Among 12 crystals of space group Imm2 that contain phosphorus, the one with a minimum direct gap of 1.15 eV, within 0.05 eV, was sought. The minimum direct gap was calculated for one candidate at a time at the PBE level with Quantum ESPRESSO 7.5. The following table lists the candidates together with their formation energy, taken from earlier calculations.

| candidate | formation energy (eV/atom) |
|---|---|
| Al5As2P3 | -0.57 |
| Al6GaAs6P | -0.48 |
| Al3Ga2As2P3 | -0.49 |
| Al5AsP4 | -0.60 |
| Ga4InP5 | -0.38 |
| Ga2InAsP2 | -0.33 |
| In5AsP4 | -0.24 |
| Ga5SbP4 | -0.34 |
| Al6InAs6P | -0.46 |
| Al2In3Sb3P2 | -0.17 |
| Al2B3PN4 | -0.74 |
| Ga5AsP4 | -0.41 |

Candidates were selected with the help of earlier results for crystals of space group Imm2 that contain phosphorus, which show that a higher formation energy mostly coincides with a smaller minimum direct gap. The search was started with Al3Ga2As2P3, giving 1.63 eV. This result is too high, so a crystal with a higher formation energy was chosen next: Ga5SbP4, whose formation energy is -0.34 eV/atom. It gave 0.49 eV. According to a linear estimate, the target corresponded to a formation energy of about -0.43 eV/atom. The next candidate was Ga5AsP4 (-0.41 eV/atom), which gave 1.21 eV. Fitting a straight line to the last two results pointed to a formation energy of about -0.40 eV/atom. Next was Ga4InP5, with -0.38 eV/atom, the nearest available. Result: 1.18 eV. This crystal is therefore the one that was sought, and the search was ended.